I look for the pressure that gives TiNbAlRu (F-43m) a density of 7.32 g/cm³, within 0.02 g/cm³. Method: PBEsol, run in VASP. The available settings are 0, 2.5, 5, 7.5 and 10 GPa, and nothing in between.

I begin with 0 GPa and get 7.22 g/cm³. I need to correct a value that is too low. Given that pressure raises the density, the setting to try is 2.5 GPa. It yields 7.32 g/cm³. That meets the target of 7.32 g/cm³, and I end the search.